The task is to find the biaxial strain in the (0001) plane at which the volume per atom of AlGa2N3 (P3m1) reaches 11.17 Å³, within 0.01 Å³. MACE-MPA-0 calculations in MACE provide the answer. The available runs cover -1.5, -1, -0.5 and 0 % and no settings in between.

The search begins at 0 %, which gives 11.35 Å³. The current result is too high, and stretching a crystal usually gives it more volume. The search therefore tries -1 % next and obtains 11.17 Å³. The result lies within the tolerance, which ends the search after two runs.